# A target transverse strain for TiAl2Pt (Heusler): search over the strain along [110] under uniaxial stress

For TiAl2Pt (Heusler), a transverse strain of −0.168 % is wanted, within 0.030 %. The strain along [110] under uniaxial stress that gives it is found from PBE calculations in VASP. Calculations can be carried out at -1, -0.5, +0.5 and +1 %, and at no other settings.

At +1 %, a first value of −0.306 % is obtained. +0.5 % is chosen next. The reason is that the current value is too low and a crystal that is stretched in one direction usually shrinks across it. The run at +0.5 % gives −0.157 %. With this, the tolerance is met after two runs. No further runs are made.